## Exercise: tuning the volume per atom of Zn3Cd2Te4Se (R3m) through the pressure

Our target is a volume per atom of 28.102 Å³ for Zn3Cd2Te4Se (R3m), with a tolerance of 0.050 Å³. The quantity to vary is the pressure. Calculations are done with PBEsol in VASP. Only the settings 0, 0.5, 1, 1.5 and 2 GPa are available for the calculations.

We begin at 0 GPa. The result is 29.215 Å³.

The value so far is too high. We know that pressure lowers the volume per atom. This tells us which side to search. The next setting is 0.5 GPa, and it gives 28.920 Å³.

The linear estimate is 1.89 GPa. Of the available settings, 2 GPa is nearest. It yields 28.128 Å³.

This lies within the tolerance, so we are done.